The aim of this part is to find the strain along [010] under uniaxial stress at which the mean nearest-neighbour distance of TaNb2VO10 (Pm) reaches 1.8264 Å, to within 0.0007 Å, using PBEsol calculations in VASP. Only the settings -2, -1, 0, +1 and +2 % were available for the runs.

Starting at 0 %, the calculation returns 1.8285 Å.

It is known that stretching a crystal usually moves its atoms apart. As the current value was too high, this pointed towards -1 %, and that run returned 1.8250 Å. Neither -1 % nor 0 % meets the tolerance, although the target of 1.8264 Å lies between their results and the two settings are neighbours. The closest result is 1.8250 Å, from -1 %. Drawing a straight line between both results gives about -0.6 % for the target.